### Isotropic strain and the width of the top valence band of SiC (wurtzite)

The isotropic strain required for SiC (wurtzite) to have a width of the top valence band of 4.16 eV, within a tolerance of 0.01 eV, is found through a series of PBEsol calculations in the unnamed plane-wave code. Runs can be carried out at -3, -2.4, -1.8, -1.2, -0.6 and 0 %, and at no other setting.

The search begins at −1.2 %, where the result is 4.03 eV. The result lies below the target. Since one run alone does not indicate the direction, a second run follows at −0.6 %, giving 3.98 eV. The last two runs, joined by a straight line, point to roughly −2.76 %. At −3 %, the closest setting that can be used, the result is 4.16 eV. This is within the tolerance, and the search ends after three runs.